# Screening crystals that contain selenium for a target effective hole mass

Among 14 crystals that contain selenium, a crystal is sought whose effective hole mass lies within 0.01 mₑ of 0.27 mₑ. The effective hole mass is obtained candidate by candidate from WC calculations in SIESTA.

The band gap of each candidate is known from earlier calculations and is listed below.

```
candidate           band gap (eV)
MgZn2Se3 (Imm2)               1.7
MgZn2CdSe4 (P-42m)            1.3
RbLaSe2 (R-3m)                2.2
Mg3CdSe4 (Cm)                 1.9
MgSe (wurtzite)               2.6
Ge3SnSe8 (C2)                 1.1
NaSbSeO (R3m)                 1.3
ZnAlPSe (R3m)                 2.1
MgGa2Se4 (I-4)                1.8
Zn4Hg4Se3S5 (Cm)              0.6
ZrHfSe4 (Pc)                  0.6
Zn6Te3Se2S (P31m)             0.6
ZnBeTeSe (P3m1)               1.4
Zn3Cd2SeS4 (R3m)              1.4
```

For crystals that contain selenium, a larger band gap has mostly been accompanied by a larger effective hole mass in earlier results. This relation is used to direct the search. The search started from RbLaSe2, for which the calculated effective hole mass is 0.59 mₑ. The last result is too high, so a crystal with a smaller band gap was taken next: ZnBeTeSe, with a band gap of 1.4 eV. It gave 0.29 mₑ. Because the result is too high, a candidate with a smaller band gap followed, namely MgZn2CdSe4 with 1.3 eV. The calculated value is 0.28 mₑ. As this agrees with the target of 0.27 mₑ, the crystal in question is the one sought, found after three runs.